### Selection of a crystal by minimum direct gap from crystals of four elements

Among 14 crystals of four elements, one with a minimum direct gap of 2.26 eV, within 0.08 eV, was sought. Candidates were calculated one after another with PBEsol in GPAW with local orbitals.

For all candidates, the mean atomic mass was known beforehand:

| candidate | structure | mean atomic mass (u) |
|---|---|---|
| Al3Ga2InSb6 | Cm | 88.81 |
| BeCd2Te2S | I-4m2 | 86.85 |
| MgCd2Te2S | I-4m2 | 89.40 |
| MgZn2SeS2 | Imm2 | 49.69 |
| Tl2Ge2Br3Cl3 | P-4m2 | 90.01 |
| Si2GeSnO8 | C2/m | 31.29 |
| SrCdAsI | Pmm2 | 100.46 |
| Al2InSb2As | Imm2 | 81.20 |
| Zn2CdTe2Se | P3m1 | 96.22 |
| AlIn2As2P | P3m1 | 72.91 |
| Cd3HgSeS3 | P3m1 | 89.12 |
| ZrTiPb2O6 | Pmm2 | 64.95 |
| Zn2CdSeS2 | Imm2 | 64.38 |
| Hf3Si2GeN8 | Pm | 55.45 |

The choice of candidates followed a trend seen in earlier results for crystals of four elements: where the mean atomic mass was higher, the minimum direct gap was mostly smaller.

The first calculation, for Hf3Si2GeN8, returned 1.97 eV. Below target, so the search moved to a lower mean atomic mass: MgZn2SeS2 (49.69 u) gave 1.98 eV. Since the value fell short of the target, Si2GeSnO8 was chosen for its lower mean atomic mass of 31.29 u. Its result was 2.30 eV. It matched 2.26 eV within the tolerance, which identified it as the crystal looked for. The search took three runs.